## Finding a wanted volume per atom among crystals of space group P3m1 that contain phosphorus

In this section I look among 15 crystals of space group P3m1 that contain phosphorus for one whose volume per atom is 33.249 Å³, to within 0.800 Å³. Each candidate was calculated in turn with PBE, using SIESTA 5.4.2.

To guide the search, I use the mean atomic mass, which is known for all candidates and given below.

```
candidate  mean atomic mass (u)
Ni2PF                     41.84
GaInP2                    61.62
CaMn2AsP                  51.17
Al2GaAs2P                 50.75
Ga2PN                     46.11
In3Sb2P                  103.16
Al3P2N                    26.15
Sr2PH                     51.81
In3Bi2P                  132.23
VMoP2                     52.21
GaInAsP                   72.61
AlB3P2N2                  18.67
GaBP2                     35.62
In2PN                     68.66
ZnInNiP                   67.47
```

Among crystals of space group P3m1 that contain phosphorus, a higher mean atomic mass has mostly gone together with a larger volume per atom in earlier results, and I let this guide my choice.

1. For GaInAsP, the first candidate, I obtain 25.528 Å³.
2. As the value is too low, I went on to In3Sb2P, whose mean atomic mass of 103.16 u is higher. The calculation gives 33.479 Å³.

The search is over: this is the crystal that meets the target of 33.249 Å³.